This entry determines the biaxial strain in the (100) plane at which YTaO4 (P2/c) attains a density of 7.344 g/cm³, within a tolerance of 0.010 g/cm³. The calculations use PET-MAD-S 1.6 and were run in UPET 0.3.1. The available settings are restricted to 0, +1, +2 and +3 %, and no intermediate values can be computed.

The first run, at 0 %, gives 7.538 g/cm³.

The value obtained so far is too high. Since stretching a crystal usually lowers its density, the next run is made at +2 %, which gives 7.347 g/cm³. The deviation from the target is within the tolerance, and the search ends here.